Find one of 9 crystals that contain sodium whose mean nearest-neighbour distance is 2.91 Å, within 0.03 Å. You compute the candidates one after another using vdW-DF-cx in SIESTA. The mean atomic mass is known for all candidates and appears in the following table.

```
candidate       structure  mean atomic mass (u)
NaNbO3               P4mm                  32.8
NaLiNbS2             P3m1                  37.4
NaSi                 C2/c                  25.5
NaNbO3                R3c                  32.8
NaLiH2             P4/mmm                   8.0
Na5In3O4             C2/m                  43.6
NaAg2         cubic Laves                  79.6
Na4Br3F             Pm-3m                  43.8
Na10In2Se3S5           P1                  42.8
```

The choice follows a trend from earlier results for crystals that contain sodium. Where the mean atomic mass is higher, the mean nearest-neighbour distance is mostly larger as well.

First you compute Na5In3O4 and get 2.34 Å. To raise the value, you take NaAg2, with a higher mean atomic mass (79.6 u), and obtain 2.95 Å. The result lies above the target. You move to a lower mean atomic mass and pick Na4Br3F (43.8 u), which yields 2.90 Å. The value is close enough to 2.91 Å, so this crystal is the answer.